Using LDA in the unnamed plane-wave code, we search for the share of In replaced by Ga at which the lattice parameter a of In4SbP3 (P-43m) comes to 5.5638 Å, allowing a deviation of 0.0200 Å. The setting must come from the list 0, 25, 50, 75 and 100 %, as these are the only values at which a run is possible.

The search opens with a run at 0 %. It yields 5.9840 Å. With the first run at the outermost setting and its value too high, all remaining settings lie on a single side. The calculation therefore continues with 25 %, which yields 5.8749 Å.

Drawing a straight line through the last two results, we expect the target at about 96 %. The nearest setting we can use is 100 %, which yields 5.5561 Å. Here the result reaches the target of 5.5638 Å within the tolerance, and the search ends.